We search 10 crystals of space group Pm-3m that contain chlorine for one with a band gap of 2.944 eV to within 0.200 eV, computing each candidate in turn with G0W0@PBE in VASP 6.6.1. The crystal structures were relaxed beforehand with PBEsol.

The mean atomic mass of each candidate is already known and listed below.

```
candidate  mean atomic mass (u)
Ca3PCl3                    36.8
CsK3Cl4                    49.0
Na3LiCl4                   27.2
Sr3PCl3                    57.2
Li4BrCl3                   26.8
Mg3PCl3                    30.0
Sr3SbCl3                   70.1
KNa3Cl4                    31.2
Na4ICl3                    40.7
NaLi3Cl4                   23.2
```

Among crystals of space group Pm-3m that contain chlorine, previous calculations indicate that those with a higher mean atomic mass tend to have a smaller band gap. The search uses this trend.

The first candidate is KNa3Cl4, with a band gap of 7.740 eV. To lower the result, the search moves to a higher mean atomic mass with Sr3SbCl3 (70.1 u), which gives 2.878 eV. The search concludes with this crystal, which matches the target.